Using GPAW and LDA, the mean nearest-neighbour distance is calculated for candidates from a set of 11 crystals that contain hafnium, one at a time, until a value within 0.030 Å of 1.794 Å is found.

Known values of mean atomic mass for all candidates:

| candidate | mean atomic mass (u) |
|---|---|
| HfTe2 (Pa-3) | 144.56 |
| SrHfO3 (I4/mcm) | 62.82 |
| HfV2W3 (Cmmm) | 138.65 |
| Mg3Hf3Tl2 (Amm2) | 127.14 |
| HfSiO4 (I4_1md) | 45.10 |
| ZrHfB2 (P4/mmm) | 72.83 |
| HfWN2 (P-6m2) | 97.59 |
| ZrHfGe2 (P4/mmm) | 103.74 |
| Hf2PC (R-3m) | 99.99 |
| HfNiGe (half-Heusler) | 103.27 |
| HfVSi2 (Pmn2_1) | 71.40 |

For crystals that contain hafnium, earlier results indicate that mean atomic mass and mean nearest-neighbour distance mostly rise together: a higher mean atomic mass goes with a larger mean nearest-neighbour distance. This relation is used to select candidates. Starting with HfWN2, the calculation yields a mean nearest-neighbour distance of 2.172 Å. Since the value exceeds the target, the search moves to a lower mean atomic mass. SrHfO3, at 62.82 u, gives 2.156 Å. Above target. Selecting a lower mean atomic mass: HfSiO4, mean atomic mass 45.10 u, result 1.800 Å. This crystal is the one sought, and the search ends.